**Finding the share of Ga replaced by Tl that gives Ga5In3C6 (Pm) a set mean nearest-neighbour distance**

The mean nearest-neighbour distance of Ga5In3C6 (Pm) depends on the share of Ga replaced by Tl. We look for the setting that gives 2.201 Å, within 0.010 Å. Each run uses PET-MAD-S 1.6 in UPET. Only a fixed set of settings is available: 0, 20, 60, 80 and 100 %.

At 20 % the calculation gives 2.053 Å. We fall short of the target. A second run at 60 % shows the direction. It gives 2.146 Å.

Fit a straight line to the last two points. It predicts the target at about 84 %. At 80 %, the nearest setting, we obtain 2.199 Å. This meets the target of 2.201 Å. The search ends.